# The biaxial strain in the (0001) plane at which Y2ScInN4 (R3m) reaches a target mean nearest-neighbour distance

We determine the biaxial strain in the (0001) plane at which Y2ScInN4 (R3m) has a mean nearest-neighbour distance of 2.342 Å. The tolerance is 0.003 Å. Calculations use PBE as implemented in VASP. Calculations are available only at -4.5, -3, -1.5 and 0 %.

Our first run uses 0 % and returns 2.359 Å. The current result is too high. It is known that stretching a crystal usually moves its atoms apart. This points to -1.5 %, which yields 2.342 Å. It matches 2.342 Å within the tolerance. The search ends after two runs.